### A search among crystals of four elements for a prescribed maximum zone-centre phonon frequency without LO shift

From a pool of 12 crystals of four elements, one candidate at a time is calculated with LDA in SIESTA, with the goal of finding a maximum zone-centre phonon frequency without LO shift of 378 cm⁻¹ to within 20 cm⁻¹.

Previously computed values of the volume per atom are collected for all candidates in the following table.

| candidate | structure | volume per atom (Å³) |
|---|---|---|
| InCdAsTe | R3m | 30.034 |
| ZnHgTeSe | Pmm2 | 28.209 |
| LiScBi2O7 | C2 | 13.200 |
| Cu2ZnSnS4 | I-4 | 19.000 |
| Cu2ZnSnSe4 | I-42m | 22.612 |
| InCuPI | I2_12_12_1 | 25.804 |
| SbAsTe2S | R3m | 26.033 |
| Hg4TeSe2S | P3m1 | 28.761 |
| KMgHBr2 | Pmmm | 21.906 |
| GaInTeSe | P-6m2 | 28.859 |
| HfSnSO | P3m1 | 17.486 |
| CaCuSeO | Pmmm | 17.476 |

The choice of candidates is guided by the observation, from earlier results for crystals of four elements, that a larger volume per atom tends to coincide with a lower maximum zone-centre phonon frequency without LO shift.

1. The first candidate, KMgHBr2, gives a maximum zone-centre phonon frequency without LO shift of 1342 cm⁻¹.
2. Since the result lies above the target, the next candidate should have a larger volume per atom. The choice is InCdAsTe (30.034 Å³), giving 218 cm⁻¹.
3. Joining the two most recent results with a straight line indicates a volume per atom of roughly 28.877 Å³. GaInTeSe, at 28.859 Å³, is the closest remaining choice and returns 296 cm⁻¹.
4. A straight line through the last two results places the target at a volume per atom of about 27.624 Å³. Of the remaining candidates, ZnHgTeSe (28.209 Å³) comes closest and gives 202 cm⁻¹.
5. For ZnHgTeSe, the value departed from the target rather than approaching it, which shows that the volume per atom is not the sole factor. Further candidates are considered. With the value too low, a smaller volume per atom is sought, and InCuPI (25.804 Å³) is selected. It returns 377 cm⁻¹.

This crystal thus satisfies the target, and the search ends after five runs in total.